Here's the question. At what thickness of a film with (110) faces does the minimum direct gap of CdS (zinc blende) reach 1.9 eV, within 0.1 eV? We answer it with LDA calculations in GPAW. We didn't relax the structures in this step. They'd been relaxed with PBE before. We can't pick any setting we like. We can run at 4.2, 6.3, 8.4 and 10.5 Å, and only there.

Start with 10.5 Å. It comes out at 1.3 eV. The first run used the extreme setting. Its value came out too low. That leaves one direction. We try 6.3 Å and get 1.6 eV.

Still short of the target. We go further, to 4.2 Å. There it's 1.9 eV. 1.9 eV at 4.2 Å. That's close enough to 1.9 eV, and we stop after three runs.